At which thickness of a film with (11-20) faces does the ionisation energy of AlGa2As3 (P3m1) come to 5.15 eV? The tolerance is 0.01 eV. Runs are done with LDA in CP2K. The crystal structures were relaxed beforehand with PBEsol. The available settings are 4, 6, 8 and 10.1 Å. No others can be run.

The first run is at 10.1 Å. It gives 5.11 eV. An extreme setting was used for the first run. The value it gave was too low. The search can only move one way from there. 6 Å came next. It gave 5.18 eV.

Bracketed by 6 Å and 10.1 Å. Next setting: 8 Å, in between. Value: 5.15 eV. This lies within the tolerance. The search ends.